Finding the biaxial strain in the (100) plane that gives Al2Ni9Ge (P4/mmm) the desired density

The search described below seeks the biaxial strain in the (100) plane at which Al2Ni9Ge (P4/mmm) has a density of 8.253 g/cm³, within 0.006 g/cm³, with every run done with PBEsol in the unnamed code. Runs are available at 0, +0.75, +1.5 and +2.25 % and at no other settings, which means the setting in question can only be one of these.

A first calculation at +2.25 % yields 8.178 g/cm³. It is known that stretching a crystal usually lowers its density. With the current value too low, this pointed the search toward +0.75 %, and the run there gave 8.254 g/cm³.

That is close enough to 8.253 g/cm³ to fall within the tolerance, and no further runs were needed. By interpolation between the runs, exactly 8.253 g/cm³ would fall at about +0.770 %.